Target: a mean nearest-neighbour distance of 2.5056 Å (tolerance 0.0004 Å) for Fe2Ni4PdPt (Amm2), adjusted through the strain along [001] under uniaxial stress. Method: EAM, LAMMPS. Calculations are available only at -1.5, -1, -0.5 and 0 %.

The first run, at 0 %, gives 2.5114 Å. The value obtained so far is too high, and stretching a crystal usually moves its atoms apart. The search therefore moved to -1 %, where the result is 2.5055 Å. The deviation from the target of 2.5056 Å is within the tolerance, and the search ends after two runs.